Here the task is to find, among 9 crystals that contain aluminium, a crystal whose minimum direct gap is 5.3 eV, with a tolerance of 0.1 eV. Each candidate is calculated separately with rev-vdW-DF2, running VASP.

I start from the formation energy of the candidates, which is known from earlier calculations:

\begin{tabular}{lr}
\hline
candidate & formation energy (eV/atom) \\
\hline
AlGe2SbS5 (P3m1) & -0.551 \\
Al2SeS (R3m) & -0.864 \\
AlInBN3 (Cmcm) & -0.428 \\
InAlN2 (Pmma) & -0.243 \\
AlB5P6 (Pm) & -0.311 \\
AlHO2 (Cmc2\_1) & -2.475 \\
YAlB2N4 (P3m1) & -0.457 \\
Al2PCl (P3m1) & -0.357 \\
AlSiS (R-3m) & -0.673 \\
\hline
\end{tabular}

Earlier results tell me that, for crystals that contain aluminium, the minimum direct gap mostly goes down when the formation energy goes up. This guides which candidate I try next.

I start with Al2PCl, whose minimum direct gap comes out at 0.9 eV. Since the value lies below the target, I choose a crystal with a lower formation energy. This is AlHO2 (-2.475 eV/atom), which gives 5.3 eV. That meets the target 5.3 eV within the tolerance, so the search ends with this crystal.